At which strain along [010] under uniaxial stress does the minimum direct gap of MgSiAs2O8 (Amm2) reach 2.85 eV, within 0.01 eV? Calculations with r2SCAN in VASP answer this. The available settings are -2, -1, 0, +1 and +2 %, and no other values can be run.

At -1 %, the first calculation gives 3.06 eV. The value lies above the target, but from one run we cannot tell which way to move. A run at 0 % gives 3.00 eV. A straight line through the last two runs reaches the target at about +2.5 %. The nearest available setting is +2 %, which gives 2.85 eV. This meets the target of 2.85 eV within the tolerance, and the search ends.